Of 11 crystals of four elements, the aim was to identify one with a minimum direct gap of 2.177 eV, to within 0.080 eV. The minimum direct gap was obtained with HSE12s in VASP, candidate by candidate. Prior to these calculations, PBEsol had been used to relax the crystal structures.

The search made use of the mean atomic mass, known for every candidate, as listed in the following table.

| candidate | structure | mean atomic mass (u) |
|---|---|---|
| NaInCd2Se4 | I-42m | 85 |
| InCd2CuSe4 | I-42m | 90 |
| InCd2AgSe4 | I-42m | 95 |
| Al2GaInN4 | R3m | 37 |
| Cu2HgSnSe4 | I-4 | 95 |
| Cu2HgSnTe4 | I-4 | 120 |
| LiInCd2Se4 | I-42m | 83 |
| Cu2HgSnS4 | I-4 | 72 |
| ZrWMoO8 | Cm | 45 |
| InCd2AuSe4 | I-42m | 107 |
| Al2GaInP4 | R3m | 45 |

For crystals of four elements, a higher mean atomic mass had mostly coincided with a smaller minimum direct gap in earlier results, so candidates were selected with this in mind. Starting with Al2GaInN4, the minimum direct gap was found to be 2.337 eV. To bring the value down, the search moved to a higher mean atomic mass: ZrWMoO8, with 45 u, gave 4.473 eV. Contrary to the rule of thumb, ZrWMoO8 moved the result away from the target. The mean atomic mass evidently did not decide the outcome on its own, and the search went on. To bring the value down, the search moved to a higher mean atomic mass: InCd2AgSe4, with 95 u, gave 1.318 eV. A straight line through the last two results gave about 81 u for the mean atomic mass at the target. The candidate left closest to this was LiInCd2Se4, at 83 u, and it gave 2.225 eV. This crystal met the target within the tolerance, which concluded the search after four runs.